PBE0@PBE calculations in GPAW 26.7.0 are run on 10 sheets that contain tin, one at a time, until one shows an ionisation energy of 6.99 eV within 0.08 eV. All structures were taken from an earlier relaxation with rev-vdW-DF2.

From earlier calculations, the candidates have the following band gaps:

\begin{tabular}{lrr}
\hline
candidate & form & band gap (eV) \\
\hline
BaSnF4 & 2 layers & 5.2 \\
GeSnTe2 & single layer & 1.7 \\
GeSnSeS & 2 layers & 1.9 \\
PtSnS4 & 3 layers & 2.4 \\
SnPbBr4 & single layer & 3.8 \\
Sn2BiSb3Te8 & 2 layers & 1.1 \\
SnSe & 2 layers & 1.9 \\
SnPS3 & single layer & 3.0 \\
PtSn3Se8 & 2 layers & 2.2 \\
GeSnO2 & single layer & 3.2 \\
\hline
\end{tabular}

Earlier calculations on sheets that contain tin show band gaps and ionisation energies rising mostly together: a larger band gap tends to come with a higher ionisation energy. The search relies on this. The first candidate is PtSn3Se8, with an ionisation energy of 6.70 eV. To raise the value, the next choice has a larger band gap: PtSnS4, with 2.4 eV, giving 6.98 eV. That matches the target of 6.99 eV, and the search among the crystals stops here.